At which thickness of a hydrogen-capped film with (11-20) faces does the electron affinity of SiGe (P-3m1) come to 3.103 eV, within 0.030 eV? We answered this with PBE calculations in CP2K. Only 4, 5.9, 7.9 and 9.9 Å are available as settings for the runs.

The run at 4 Å gives 2.821 eV. Since the first run used an extreme setting and came out too low, the search could only continue in one direction. 7.9 Å was next and gave 3.317 eV. Between 4 Å and 7.9 Å the result crosses the target, so the next setting is 5.9 Å. It gives 3.123 eV. The result is close enough to 3.103 eV, so no further runs were needed.

Each run from the steps above is given in the table below, in the order performed.

| thickness (Å) | electron affinity (eV) |
|---|---|
| 4 | 2.821 |
| 7.9 | 3.317 |
| 5.9 | 3.123 |